The question is which of 16 crystals of space group P2 has a formation energy of -2.147 eV/atom, to within 0.100 eV/atom. The formation energy is calculated for one candidate at a time with VASP 6.6.1 at the PBE level. The mean nearest-neighbour distance of every candidate is already known from previous calculations. The values are as follows.

| candidate | mean nearest-neighbour distance (Å) |
|---|---|
| Zr3WSi5Ge3 | 2.65 |
| Ag2Si2O5 | 1.79 |
| NaAlMo2O8 | 1.86 |
| HfTiSi2Ge2 | 2.62 |
| HfSiGePbO8 | 1.90 |
| ZrTaSi2Ge2 | 2.65 |
| HfSi3O8 | 1.79 |
| WSiGeS6 | 2.18 |
| TaSi2Ge2PbC2 | 2.16 |
| MgHgW2O8 | 1.91 |
| ZrHf2NbO8 | 2.06 |
| Hf2TiMoSi8 | 2.56 |
| ZrSiSnO6 | 1.77 |
| CdCuW2O8 | 1.90 |
| HfTi3Si6Ge2 | 2.60 |
| Sn2Sb | 3.09 |

Earlier results for crystals of space group P2 show that those with a larger mean nearest-neighbour distance mostly have a higher formation energy, and this guides the choice of candidate.

For CdCuW2O8, the first crystal calculated, the formation energy is -1.698 eV/atom.

To lower the result, a candidate with a smaller mean nearest-neighbour distance is needed, and ZrSiSnO6 (1.77 Å) is calculated next, giving -2.434 eV/atom.

To raise the result, a candidate with a larger mean nearest-neighbour distance is needed, and NaAlMo2O8 (1.86 Å) is calculated next, giving -2.168 eV/atom.

The target of -2.147 eV/atom is matched to within the tolerance, and the search among the crystals stops here.